This section searches 11 crystals of three elements for a maximum zone-centre phonon frequency without LO shift of 215.7 cm⁻¹, with a tolerance of 30.0 cm⁻¹. Each candidate is calculated in turn with PET-OMAD-S using UPET.

Earlier calculations give the volume per atom of each candidate, listed in the following table.

```
candidate          volume per atom (Å³)
MgCu2N2 (P-3m1)                    10.2
Sc3InO (Pm-3m)                     16.9
ScBN2 (Pna2_1)                      9.0
MgCu2Te3 (P3m1)                    27.1
Ba2SbCl (R-3m)                     38.6
Si3GeC2 (Imm2)                     13.1
Hf4Ti3N7 (C2/m)                    10.6
YAl2N3 (Immm)                      10.5
InAgAu4 (R3)                       17.5
ScInS2 (P6_3/mmc)                  21.4
Tl2PbSe3 (C2/m)                    27.0
```

Among crystals of three elements, a larger volume per atom mostly goes with a smaller value of maximum zone-centre phonon frequency without LO shift, according to earlier results. The search makes use of this.

Starting with YAl2N3, the maximum zone-centre phonon frequency without LO shift is found to be 652.8 cm⁻¹. This result is too high, so the next candidate has a larger volume per atom: Tl2PbSe3, with 27.0 Å³. It gives 121.8 cm⁻¹. From a linear estimate, the target corresponds to a volume per atom of about 24.1 Å³. The search continues with ScInS2, whose volume per atom of 21.4 Å³ is nearest, and obtains 352.1 cm⁻¹. Taken together with the rule that guided the search, the results so far place the volume per atom of the wanted crystal between 21.4 Å³ and 27.0 Å³. None of the untried candidates has a volume per atom in that interval, so the search ends here after three runs. The closest result was that of Tl2PbSe3, at 121.8 cm⁻¹.